At which pressure does the density of V (bcc) reach 6.72 g/cm³, within 0.01 g/cm³? We answer this with PBEsol calculations in VASP. We can only run the calculations at 0, 1.5, 3 and 6 GPa.

Run one is at 0 GPa. It gives 6.53 g/cm³.

Our value is too low, and pressure raises the density. The search therefore moves to 3 GPa, where we get 6.63 g/cm³.

The linear estimate from the last two runs puts the target near 5.7 GPa. We run at 6 GPa, the closest setting available, and get 6.72 g/cm³.

The result matches the target within the tolerance, so we stop here.

All runs so far are collected in the following table, in chronological order.

```
pressure (GPa)  density (g/cm³)
0                          6.53
3                          6.63
6                          6.72
```